Task: find the strain along [0001] under uniaxial stress at which the band gap of Al2AsP (P3m1) reaches 2.90 eV, within 0.01 eV. Calculations with GLLB-SC in GPAW 26.7.0. Input structures: relaxed with PBEsol. Runs are available only at -3, -2, -1 and 0 %.

First run at 0 % gives 2.94 eV.

Result of the first run is above the target. That run already sat at the limit of the range, so the search can only move one way. -1 % gives 2.90 eV.

Result 2.90 eV at -1 %, within tolerance. Search ends.